Selecting from films that contain tungsten by surface energy

Calculations with PBEsol in the unnamed plane-wave code are used to search 10 films that contain tungsten. The target is a surface energy of 0.833 J/m², with a tolerance of 0.100 J/m². One candidate is calculated at a time. We begin with known results. Earlier calculations provide the mean nearest-neighbour distance of each candidate, as listed below.

```
candidate     crystal structure    film  mean nearest-neighbour distance (Å)
TiWO4(100)                I-4m2   7.8 Å                                1.884
WSiC2(11-20)                R3m   7.7 Å                                1.887
WGeSn(100)                 C2/m  13.0 Å                                2.727
VWO4(100)                  Cmmm  13.2 Å                                1.881
NiWO4(110)                 P2/c  10.6 Å                                1.866
Ta5RuW4(110)             P4/mmm   6.8 Å                                2.697
W5Mo2(100)                 Fmmm   7.9 Å                                2.568
TaW6(001)                  C2/m   7.0 Å                                2.618
YWO4(010)                  Cmmm  13.8 Å                                1.996
TaW(100)                   Cmmm   8.0 Å                                2.668
```

Among films that contain tungsten, a larger mean nearest-neighbour distance mostly goes with a higher surface energy. We use this to guide the search. The starting candidate is TiWO4(100). The value obtained is 1.011 J/m². The value is too high. A smaller mean nearest-neighbour distance is called for, so NiWO4(110) comes next (1.866 Å). The result is 0.840 J/m². This crystal meets the requirement, and the search ends.